This section identifies a crystal among 11 crystals of space group R3 whose formation energy equals -1.845 eV/atom within 0.090 eV/atom. Each candidate is calculated in turn with SevenNet-l3i5 in SevenNet.

The following table collects the mean nearest-neighbour distance of each candidate as obtained in earlier calculations.

```
candidate	mean nearest-neighbour distance (Å)
LuGa4In3O12	2.027
Zr3HfZn4O12	2.022
TiAl3O6	1.896
TiIn3O6	2.083
Co3NiSi3Ge	2.346
Na3LiNb4O12	1.994
La2LuScO6	2.211
TiGa3O6	1.961
FeCo3Si4	2.313
Li2NbSbS6	2.416
ScTiRuBiO6	2.025
```

Earlier results for crystals of space group R3 show that those with a larger mean nearest-neighbour distance mostly have a higher formation energy, and this guides the choice of candidates.

1. Co3NiSi3Ge comes first, with a calculated formation energy of -0.496 eV/atom.
2. The result lies above the target, which points to TiIn3O6 with its smaller mean nearest-neighbour distance of 2.083 Å. It yields -1.861 eV/atom.

This crystal fulfils the criterion, which concludes the search.